Finding the biaxial strain in the (0001) plane at which ZrTi2MoN4 (R3m) attains a chosen volume per atom

I sought the biaxial strain in the (0001) plane at which the volume per atom of ZrTi2MoN4 (R3m) reaches 10.13 Å³ within 0.01 Å³, using r2SCAN calculations in VASP. Calculations can be carried out only at the following settings: -1.5, -1, -0.5 and 0 %.

I started the search at -1 %, which gave 10.18 Å³. It is known that stretching a crystal usually gives it more volume. As my value so far was too high, I moved to -1.5 %, where the calculation gave 10.13 Å³. The result agrees with the target within the tolerance, and the search was complete after two runs.